I search 12 crystals of two elements for a density of 5.576 g/cm³ ± 0.400 g/cm³, calculating one candidate after another with PBE in VASP. The mean atomic mass is already known for each candidate, as listed below.

| candidate | structure | mean atomic mass (u) |
|---|---|---|
| NaI | rock salt | 74.95 |
| HfAl | WC type | 102.74 |
| SiSn | rock salt | 73.40 |
| CoF2 | rutile | 32.31 |
| AgIr3 | Cu3Au type | 171.13 |
| NiAg | P4/mmm | 83.28 |
| ZrAu2 | I4/mmm | 161.72 |
| Li9Ge4 | P6_3/mmc | 27.15 |
| Zr3S | P6_322 | 76.43 |
| KAu5 | P6/mmm | 170.66 |
| ZrS2 | I4_1/amd | 51.78 |
| CrSi2 | fluorite | 36.06 |

For crystals of two elements, earlier results show mean atomic mass and density mostly rising together: a higher mean atomic mass usually means a higher density. I pick candidates accordingly.

I start with NaI, which gives 3.575 g/cm³. That is too low, so I turn to a crystal with a higher mean atomic mass: HfAl, at 102.74 u. It gives 8.685 g/cm³. The linear estimate from the last two runs is a mean atomic mass near 85.83 u. The closest remaining candidate is NiAg, at 83.28 u. It gives 9.707 g/cm³. The result of NiAg moved away from the target, against the rule of thumb, so the mean atomic mass is not all that counts. As the value is above the target, Zr3S is chosen next for its lower mean atomic mass of 76.43 u, and it gives 5.828 g/cm³. This is the crystal I was looking for, so the search ends here.